Looking through crystals that contain vanadium for a set value of formation energy

This search goes through 9 crystals that contain vanadium one at a time, calculating the formation energy with PBEsol in CP2K, until one reaches -2.5711 eV/atom within 0.1000 eV/atom.

The table below gives the mean nearest-neighbour distance of every candidate, taken from earlier calculations.

| candidate | structure | mean nearest-neighbour distance (Å) |
|---|---|---|
| Ba2VInO6 | Fm-3m | 2.121 |
| VW2Si3Ge3 | I4mm | 2.599 |
| TaVCN | P31m | 2.129 |
| V2FeMo | Heusler | 2.547 |
| Zr3VC4 | Pm-3m | 2.277 |
| Ba2VSiO6 | P4/mmm | 2.059 |
| V3Re | P4/mmm | 2.581 |
| YScV2O8 | I-4 | 1.819 |
| Zr3VRuMoSi3 | Pm | 2.583 |

For crystals that contain vanadium, earlier data show a higher formation energy mostly accompanying a larger mean nearest-neighbour distance. That trend informs which candidate comes next.

We begin with V3Re. Its formation energy is calculated as -0.2549 eV/atom. Since that is too high, Ba2VSiO6 is run next for its smaller mean nearest-neighbour distance (2.059 Å). It gives -2.7030 eV/atom. By a linear estimate the target sits at a mean nearest-neighbour distance of about 2.087 Å, so the next candidate is Ba2VInO6, with 2.121 Å, the nearest of those left. Result: -2.5086 eV/atom. This is the crystal we were looking for, so the search stops here.